# Target volume per atom for Ni3Pd (Fm-3m): search over pressure

Calculations with PBE in VASP 6.6.1 are used to determine the pressure at which the volume per atom of Ni3Pd (Fm-3m) equals 11.90 Å³, within 0.02 Å³. Runs can be performed at 0, 2.5, 5 and 7.5 GPa, and at no other setting.

At 2.5 GPa, the first run yields 12.05 Å³. It is known that pressure lowers the volume per atom. As the value was too high, the search moved to 5 GPa, and the result was 11.90 Å³. This meets the target within the tolerance. In total, two runs were needed.